Worked example: choosing from films with (001) faces that contain carbon by surface energy

Here we search 11 films with (001) faces that contain carbon for a surface energy of 0.79 J/m², allowing 0.06 J/m² either way. Every calculation is a PBE run in VASP, made for one candidate before moving on. The following table lists the mean nearest-neighbour distance of the candidates, as found in earlier calculations.

```json
[
  {"candidate": "Hf2TaC3(001)", "crystal structure": "I4/mmm", "film": "6.9 Å", "mean nearest-neighbour distance (Å)": 2.2319},
  {"candidate": "PbCO3(001)", "crystal structure": "Pnma", "film": "17.1 Å", "mean nearest-neighbour distance (Å)": 1.5534},
  {"candidate": "Hf5CN4(001)", "crystal structure": "I4/m", "film": "9.1 Å", "mean nearest-neighbour distance (Å)": 2.1819},
  {"candidate": "LaC2(001)", "crystal structure": "I4/mmm", "film": "13.1 Å", "mean nearest-neighbour distance (Å)": 1.7176},
  {"candidate": "ZrC(001)", "crystal structure": "rock salt", "film": "11.8 Å", "mean nearest-neighbour distance (Å)": 2.3074},
  {"candidate": "TaNb2C3(001)", "crystal structure": "I4/mmm", "film": "20.2 Å", "mean nearest-neighbour distance (Å)": 2.1970},
  {"candidate": "Zr3CN2(001)", "crystal structure": "I4/mmm", "film": "20.9 Å", "mean nearest-neighbour distance (Å)": 2.2821},
  {"candidate": "MgC2(001)", "crystal structure": "I4/mmm", "film": "14.1 Å", "mean nearest-neighbour distance (Å)": 1.5703},
  {"candidate": "HfC(001)", "crystal structure": "rock salt", "film": "16.3 Å", "mean nearest-neighbour distance (Å)": 2.2825},
  {"candidate": "Ag2CO3(001)", "crystal structure": "P2_1/m", "film": "10.0 Å", "mean nearest-neighbour distance (Å)": 1.5812},
  {"candidate": "TiTa2C3(001)", "crystal structure": "Immm", "film": "4.7 Å", "mean nearest-neighbour distance (Å)": 2.1700}
]
```

We are guided by earlier results for films with (001) faces that contain carbon: within this group, a larger mean nearest-neighbour distance mostly goes with a higher surface energy. We begin with ZrC(001), and its surface energy is found to be 1.59 J/m². Too high, so a smaller mean nearest-neighbour distance is wanted. We take TiTa2C3(001) (2.1700 Å), which yields 3.82 J/m². Against expectation, TiTa2C3(001) moves us away from the target, so the mean nearest-neighbour distance alone cannot guide the choice. We go on. To bring the value down, we move to PbCO3(001), whose mean nearest-neighbour distance of 1.5534 Å is smaller. Its result is 0.25 J/m². The straight line through the last pair of results reaches the target at a mean nearest-neighbour distance of about 1.6467 Å. We therefore take Ag2CO3(001), whose mean nearest-neighbour distance is 1.5812 Å, and find 0.23 J/m². This result for Ag2CO3(001) runs against the rule of thumb, showing that other things besides the mean nearest-neighbour distance matter. The search continues. Since the value is too low, we choose LaC2(001), with a larger mean nearest-neighbour distance of 1.7176 Å, and obtain 0.79 J/m². This crystal is therefore the one we wanted, found after five runs.